Candidates: 12 films that contain tin. Wanted: an ionisation energy of 7.71 eV, allowing 0.10 eV. Each is calculated in turn with PBEsol in GPAW 26.7.0. Earlier calculations already give the mean nearest-neighbour distance of every candidate. Listed below.

```
candidate	crystal structure	film	mean nearest-neighbour distance (Å)
Ge4SnTe3Se2(010)	Cm	4.1 Å	2.680
GeSnTe2(010)	Cm	6.4 Å	2.753
Sn2PbSe3(11-20)	P-3m1	8.5 Å	2.775
YAuSn(110)	half-Heusler	4.7 Å	2.773
SnS(010)	Pnma	8.1 Å	2.553
MgSn2O5(001)	Cmcm	10.2 Å	1.985
Na2ZnSnO4(010)	C2/m	7.9 Å	2.084
Ge4SnTe5(010)	Cm	8.4 Å	2.797
GeSnO4(100)	–	10 Å, O at the surface	1.913
Mg2ZnSnO4(110)	–	8 Å, Sn at the surface	2.104
Cd2SnTeSe2(11-20)	P3m1	4.2 Å	2.631
HfSnO4(010)	Cmmm	10.2 Å	2.022
```

Past results for films that contain tin: where the mean nearest-neighbour distance is larger, the ionisation energy is mostly lower. Choosing candidates on that basis.

Began with YAuSn(110) and got 3.91 eV.

Result below target. Next candidate GeSnO4(100), whose mean nearest-neighbour distance of 1.913 Å is smaller. It gives 7.77 eV.

Match found: this is the crystal that was looked for. Search closed.